### Setting the biaxial strain in the (001) plane to get the target density of states near the Fermi level for LuCoRh (Imma)

The question was what biaxial strain in the (001) plane brings the density of states near the Fermi level of LuCoRh (Imma) to 1.16 states/eV per atom, give or take 0.01 states/eV per atom. I searched for the answer with PBEsol in the unnamed plane-wave code. Runs are possible only at -3, -1.5, 0, +1.5 and +3 %.

I started at +3 % and got 1.19 states/eV per atom. The value from my first run was too high, and that run had used the last setting available in that direction. That left one side only, so I tried 0 % and got 1.07 states/eV per atom. The target lies between the results at 0 % and +3 %, so I tried +1.5 %, which is between them. It gave 1.16 states/eV per atom. This meets the target of 1.16 states/eV per atom within the tolerance, and I ended the search after three runs.